This brief searches 9 crystals of four elements for an effective hole mass of 0.51 mₑ within 0.06 mₑ. Candidates are calculated one by one with mBJ in VASP 6.6.1. Each structure had first been relaxed with PBEsol. Earlier calculations supply the minimum direct gap for the candidates, tabulated here.

\begin{tabular}{lr}
\hline
candidate & minimum direct gap (eV) \\
\hline
Sr2TiSnS6 (P-3m1) & 0.9 \\
Ba2ZrSnO6 (P4/mmm) & 3.8 \\
ZrHfTi2O8 (Imm2) & 3.5 \\
Zn3Hg2SeS4 (Imm2) & 1.7 \\
Al2InSbP2 (I-4m2) & 1.6 \\
Mg2TiSnO6 (R3) & 4.4 \\
Na2Zn2SeC (P4mm) & 1.8 \\
Mg2CdSnO4 (Imm2) & 2.8 \\
CsInP2S6 (Imm2) & 1.9 \\
\hline
\end{tabular}

Among crystals of four elements, a larger minimum direct gap has mostly gone with a larger effective hole mass in earlier results. The choice follows this. The search starts with Al2InSbP2, which gives 0.30 mₑ. The result falls short, so a larger minimum direct gap is tried: CsInP2S6, at 1.9 eV, gives 0.95 mₑ. The straight line through the two latest results meets the target at a minimum direct gap near 1.7 eV. The next candidate, Zn3Hg2SeS4 (1.7 eV), returns 0.52 mₑ. The search ends with Zn3Hg2SeS4: 0.52 mₑ, within tolerance, after three runs.